Question: at which biaxial strain in the (110) plane does the strain normal to the plane of GaN (rock salt) reach 0.79 %, within 0.07 %? We answer this with LDA calculations in CP2K 2026.2. Runs can be done at -1.5, -0.75, +0.75 and +1.5 % and nowhere else. Any answer has to come from one of these settings.

Starting point: -0.75 %. This gives 0.36 %.

So far the result is too low. From physics, a crystal that is stretched in a plane usually gets thinner across it. The next setting is chosen on the side this points to. -1.5 % gives 0.75 %.

That is within the tolerance of the target. The search ends here.